## Searching among crystals of two elements for a target entropy at 298 K

The search covers 14 crystals of two elements, of which one with an entropy at 298 K of 42.2 J/(K·mol of atoms), to within 2.0 J/(K·mol of atoms), is required. Each candidate is calculated individually with PBEsol in VASP. The following table lists the candidates together with their known mean atomic mass.

```
candidate           mean atomic mass (u)
Al2Ru (I4/mmm)                      51.7
VW (Fd-3m)                         117.4
BaSe (rock salt)                   108.2
SrB6 (Pm-3m)                        21.8
BaPd (Cmcm)                        121.9
InPt3 (Cu3Au type)                 175.0
SnTe (R3m)                         123.2
NbN (I4_1md)                        53.5
CaPd (CsCl type)                    73.2
RuP4 (P2_1/c)                       45.0
CaI2 (Pnnm)                         98.0
LaZn (CsCl type)                   102.1
ReB2 (P6_3/mmc)                     69.3
TiMo (CsCl type)                    71.9
```

Among crystals of two elements, a higher mean atomic mass has in earlier results mostly gone together with a higher entropy at 298 K. The search draws on this tendency. The first calculation, for Al2Ru, gives an entropy at 298 K of 22.2 J/(K·mol of atoms). The result lies below the target. A candidate with a higher mean atomic mass is therefore selected, namely LaZn, at 102.1 u, and its calculation yields 48.0 J/(K·mol of atoms). Drawing a straight line through the two most recent results, the target corresponds to a mean atomic mass of approximately 90.8 u. The closest remaining candidate is CaI2, at 98.0 u, which gives 50.7 J/(K·mol of atoms). The outcome for CaI2 runs against the guiding tendency and takes the value further from the target. The mean atomic mass is therefore an imperfect guide, and the search goes on. To lower the result, the search moves to a lower mean atomic mass, selecting CaPd (73.2 u). The value obtained is 42.0 J/(K·mol of atoms). The result matches the target of 42.2 J/(K·mol of atoms), so this crystal is the one sought.